On the dependence of the density of W3Si5Ge (Cm) on share of W replaced by Mo

Calculations with PBEsol, run in VASP 6.6.1, are used to locate the share of W replaced by Mo at which the density of W3Si5Ge (Cm) comes to 7.490 g/cm³, with a tolerance of 0.200 g/cm³. Calculations are available at 0, 33.3, 66.7 and 100 % and at no other settings.

A first calculation is made at 66.7 % and returns 8.005 g/cm³. Because one result cannot indicate the direction, and this one lies above the target, a second point at 0 % is calculated. It comes out at 10.350 g/cm³.

That step moved the value away from the target. The search therefore turns to the other side, to 100 %, which gives 6.824 g/cm³. Although the results for the neighbouring settings 66.7 % and 100 % enclose the target of 7.490 g/cm³, both remain outside the tolerance. The best of them is 66.7 %, which gives 8.005 g/cm³. By linear interpolation the target would be reached at about 81 %.